The aim here is to find the pressure at which FeCo2Ni3 (C2/m) attains a maximum atomic spin moment of 2.562 μB, to within 0.007 μB. The answer comes from calculations with LDA, run in SIESTA. The crystal structures used here had previously been relaxed with PBEsol. Calculations are available only at the following settings: 0, 5, 10 and 20 GPa.

The first run, at 20 GPa, gives 2.408 μB. The search began at the very edge of the available settings, and that first result fell short. The next step was therefore 5 GPa, and it produced 2.523 μB. A linear estimate from the two most recent results points to roughly -0.1 GPa. The closest setting that can be used is 0 GPa, and it yields 2.558 μB. The value is acceptably close to 2.562 μB, and no further runs are required.